**The band gap of Si (diamond) and the thickness of a hydrogen-capped film with (111) faces that delivers it**

At what thickness of a hydrogen-capped film with (111) faces does the band gap of Si (diamond) reach 2.08 eV, to within 0.03 eV? Calculations with HSE06@PBE in GPAW answer the question. The structures used here come from an earlier relaxation with PBEsol, a different method from the one used for the values. Any answer has to come from a short list, since runs are available at 6.3, 9.4, 12.6 and 15.7 Å and nowhere in between.

Starting at 12.6 Å, we obtain 1.60 eV. The result lies below the target. To learn which way to move, we need a second point, so the next run is at 9.4 Å. It comes out at 1.75 eV. Since the last step helped but did not reach the target, the following run is further along, at 6.3 Å, with a result of 2.07 eV. The search is over: the run at 6.3 Å gives 2.07 eV, which meets the target of 2.08 eV. It took three runs.

The table that follows brings together every run mentioned so far, in the order in which it was made.

| thickness (Å) | band gap (eV) |
|---|---|
| 12.6 | 1.60 |
| 9.4 | 1.75 |
| 6.3 | 2.07 |